Which of these 10 molybdenum-doped crystals that contain nitrogen has a change in volume per atom of -1.115 %, within 0.100 %? We calculate the change in volume per atom for one candidate at a time, using r2SCAN in the unnamed code.

From earlier calculations we already know the distance to the site's neighbours of each candidate. Here they are:

| candidate | crystal structure | defect | mean distance to neighbours (Å) |
|---|---|---|---|
| TaNbN2 | Cmc2_1 | Mo-doped, cell of 32 atoms | 2.223 |
| NbCrN | P4/nmm | Mo-doped, cell of 24 atoms | 2.138 |
| ZrTi4N5 | C2/m | Mo-doped, cell of 30 atoms | 2.209 |
| Si2N2O | Cmc2_1 | Mo-doped, cell of 60 atoms | 1.940 |
| GaN | wurtzite | Mo-doped, cell of 36 atoms | 2.022 |
| TaN | WC type | Mo-doped, cell of 36 atoms | 2.222 |
| HfTiCN | R3m | Mo-doped, cell of 28 atoms | 2.244 |
| Zr2HfTiN4 | P2/m | Mo-doped, cell of 32 atoms | 2.287 |
| Ti2N | I4_1/amd | Mo-doped, cell of 30 atoms | 2.114 |
| Zr3NbC2N2 | R-3m | Mo-doped, cell of 32 atoms | 2.260 |

For molybdenum-doped crystals that contain nitrogen, a larger distance to the site's neighbours mostly goes with a smaller change in volume per atom, as earlier results show. That helps us decide which candidate to try.

For Mo-doped NbCrN, the first one we try, the change in volume per atom is 1.544 %. To bring the value down, we go to a crystal with a larger distance to the site's neighbours: Mo-doped Zr2HfTiN4, at 2.287 Å. This gives -1.075 %. This is the one we were after, with the target of -1.115 % met, and the search ends after two runs.